Screening crystals that contain palladium for a set value of Fermi velocity

The task is to find, among 8 crystals that contain palladium, one with a Fermi velocity of 6.8 ×10⁵ m/s within 0.2 ×10⁵ m/s. The Fermi velocity is calculated with optB88-vdW in VASP, candidate by candidate. Before these calculations, all structures had been relaxed with PBEsol.

The candidates and their known mean atomic masses are listed below.

| candidate | structure | mean atomic mass (u) |
|---|---|---|
| NiPd | CsCl type | 82.56 |
| PdPtW | Imm2 | 161.78 |
| CoNi2Pd | P2/m | 70.68 |
| In3Pd | I4/mmm | 112.72 |
| InCuPd2 | P-6m2 | 97.80 |
| NiPd | R-3m | 82.56 |
| CoPd | WC type | 82.68 |
| CuPd2Sn | P-6m2 | 98.77 |

Earlier results show that for crystals that contain palladium the mean atomic mass and the Fermi velocity mostly rise together: a higher mean atomic mass, a higher Fermi velocity. The choice follows this rule.

Run 1, CoNi2Pd: 2.5 ×10⁵ m/s. The value falls short, so we choose a higher mean atomic mass. In3Pd, with 112.72 u, gives 10.1 ×10⁵ m/s. Linear estimate from the last two results: mean atomic mass about 94.47 u. Nearest remaining: InCuPd2, with 97.80 u, giving 5.4 ×10⁵ m/s. A straight line through the last two results puts the target at a mean atomic mass of about 102.24 u. Of the remaining candidates, CuPd2Sn comes nearest (98.77 u) and gives 6.5 ×10⁵ m/s. The search has ended without a match. The results so far and the search rule put the wanted mean atomic mass between 98.77 u and 112.72 u, but no untried candidate falls in that range. The closest result came from CuPd2Sn, with 6.5 ×10⁵ m/s.